The question here is at which strain along [100] under uniaxial stress the band gap of BN (Fmm2) reaches 3.36 eV, within 0.01 eV. We answer it with rev-vdW-DF2 calculations in VASP. The available settings are limited to -2.4, -1.2, 0, +1.2 and +2.4 %.

Starting at +1.2 %, the result is 3.38 eV. That is too high, and a single run doesn't tell us which way to go, so a second run is made at −1.2 %. It gives 3.32 eV. A straight line through the last two runs reaches the target at about +0.4 %. The nearest setting available is 0 %, which gives 3.35 eV. This lies within the tolerance around the target of 3.36 eV, and the search stops after three runs.